The task: find the shear strain between [1-100] and [0001] at which GeSnTeS (R3m) has an effective electron mass of 0.178 mₑ, to within 0.004 mₑ. We compute with optB88-vdW in SIESTA 5.4.2. All structures were relaxed with r2SCAN+rVV10 before these calculations. Runs are possible at 0, +1.12, +2.25 and +3.38 %, and at no other setting.

At +2.25 %, the first calculation yields 0.202 mₑ. This exceeds the target, and one point cannot tell the direction. A second run at +1.12 % gives 0.232 mₑ.

The last two runs, joined by a straight line, reach the target near +3.2 %. The run at +3.38 %, the nearest setting, returns 0.181 mₑ. This matches the target 0.178 mₑ within the tolerance, so no further run is needed. The search uses three runs.